### Search over pressure for a chosen density of Sr2CrN3 (P-1)

This search looks for the pressure at which the density of Sr2CrN3 (P-1) equals 5.4 g/cm³ within 0.1 g/cm³. Each run is a PBEsol calculation in SIESTA. The workflow only runs at a fixed set of settings, so I can choose among 0, 3, 6 and 12 GPa and no other values.

Starting at 0 GPa, I get 4.9 g/cm³. So far the result has been too low. Pressure raises the density, which is why I chose 3 GPa for the next run. The result was 5.0 g/cm³.

A straight line through the last two runs reaches the target at about 15.0 GPa. The nearest available setting is 12 GPa, which gives 5.4 g/cm³. That is within the tolerance, so the search stops here.